## Search for the pressure that gives NbMoSe4 (P-6m2) the wanted change in volume per atom

At which pressure does the change in volume per atom of NbMoSe4 (P-6m2) reach −3.488 %, within 0.300 %? This was determined with PBE+D3(BJ) calculations in GPAW. At 2, 4, 6 and 8 GPa, and at no other setting, runs could be performed.

At 4 GPa, the initial value is −6.195 %.

One value that is too low does not indicate how the setting should change, so 6 GPa is tried next and gives −8.350 %.

Next, 2 GPa is chosen as the available setting nearest to 1.5 GPa, where a straight line through the last two results meets the target. It gives −3.577 %.

That is close enough to −3.488 %, and the search concludes after three runs.